Screening of crystals of space group Pmm2 by volume per atom

From a set of 11 crystals of space group Pmm2, a crystal with a volume per atom of 8.99 Å³, allowing a deviation of 0.80 Å³, is to be found. Each candidate is calculated individually in UPET at the PET-MAD-S 1.6 level.

Known values of the mean atomic mass for the candidates are collected in the table below.

```
candidate,mean atomic mass (u)
Zr3Hf2Ti3Si8,62.43
NbVN2,42.97
Ti2Ta2CN3,63.96
In4BiSbP2,106.50
BAsC2,27.44
HfTiNb2N4,58.52
Si2GeSn,61.88
Ta3NbO10,56.84
Ba2TiSnSe6,91.51
Cd4PTe2Br,101.96
LaPt2GeAs,135.32
```

In earlier results for crystals of space group Pmm2, the volume per atom is mostly larger when the mean atomic mass is higher. The selection of candidates is based on this.

A first calculation is made for Si2GeSn, yielding 24.12 Å³. This result is above the target, so a crystal with a lower mean atomic mass is taken next: BAsC2, whose mean atomic mass is 27.44 u. It gives 9.11 Å³. This is within the tolerance around the target of 8.99 Å³, so this crystal is the one sought. The search is ended after two runs.